Matching a target ionisation energy among films with (010) faces

Among 15 films with (010) faces, which one reaches an ionisation energy of 4.2 eV, within 0.1 eV? Calculations with PBE in VASP 6.6.1 go through them one at a time. Structure relaxation was done separately, with r2SCAN, ahead of the calculations reported here. Here is the band gap for each candidate, taken from earlier calculations.

| candidate | crystal structure | film | band gap (eV) |
|---|---|---|---|
| NaNO2(010) | Imm2 | 8.1 Å | 1.784 |
| NbVO5(010) | Cm | 9.2 Å | 1.690 |
| AlGaAsP(010) | Cm | 11.8 Å | 1.091 |
| AlGa3As2P2(010) | Cm | 9.8 Å | 0.907 |
| Li3Al2GaO6(010) | C2/m | 4.3 Å | 2.459 |
| Y2Si2O7(010) | P2_1/c | 16.2 Å | 4.240 |
| Sc4AlGaN6(010) | C2/m | 9.2 Å | 1.080 |
| ScAlIn2N4(010) | Cm | 8.5 Å | 1.155 |
| Si5Sn(010) | Imm2 | 11.9 Å, H-capped | 0.620 |
| Nb2O5(010) | Pmmn | 12.9 Å | 1.366 |
| Tl3AsSe2S(010) | Cm | 14.4 Å | 1.102 |
| Al2GaAs3(010) | Imm2 | 12.1 Å | 1.067 |
| Ta2O5(010) | Pmmn | 13.0 Å | 1.061 |
| ZrHfO4(010) | Pmmn | 7.1 Å | 3.549 |
| Ga3In3Sb2As4(010) | Cm | 19.2 Å | 0.275 |

The choice is guided by a trend seen earlier for films with (010) faces: those with a larger band gap tend to have a higher ionisation energy. We start with Al2GaAs3(010). Its ionisation energy comes out at 5.1 eV. Above target. Next is Si5Sn(010), chosen for its smaller band gap (0.620 eV), and it gives 4.3 eV. That matches 4.2 eV closely enough, so this crystal is the one.